Calculations with r2SCAN in the unnamed plane-wave code are used to search 17 crystals with the Heusler structure for one whose minimum optical phonon frequency comes to 224 cm⁻¹, allowing a deviation of 5 cm⁻¹, with one candidate calculated at a time. The mean nearest-neighbour distance of each candidate, known from earlier calculations, is listed in the following table.

| candidate | mean nearest-neighbour distance (Å) |
|---|---|
| VAlCo2 | 2.48 |
| Al2CoCu | 2.50 |
| Al2CuAg | 2.67 |
| ZnCd2Ag | 2.87 |
| AlGaRu2 | 2.59 |
| LiSc2Rh | 2.83 |
| NbNiMo2 | 2.69 |
| Al2CoAg | 2.60 |
| ScZn2Au | 2.75 |
| IrWGe2 | 2.67 |
| TaCu2W | 2.64 |
| CrCo2Ge | 2.46 |
| MnPd2Ge | 2.68 |
| Al2CoAu | 2.61 |
| LiTa2Mo | 2.76 |
| AlCu2Au | 2.61 |
| TiZnIr2 | 2.63 |

For crystals with the Heusler structure, earlier results indicate that a larger mean nearest-neighbour distance mostly comes with a lower minimum optical phonon frequency. This relation is used to direct the search.

Starting with IrWGe2, the calculation gives a minimum optical phonon frequency of 113 cm⁻¹. Since this is too low, a crystal with a smaller mean nearest-neighbour distance is taken next: CrCo2Ge, with a mean nearest-neighbour distance of 2.46 Å, which gives 223 cm⁻¹. The search therefore ends with this crystal, which matches the target of 224 cm⁻¹ after two runs.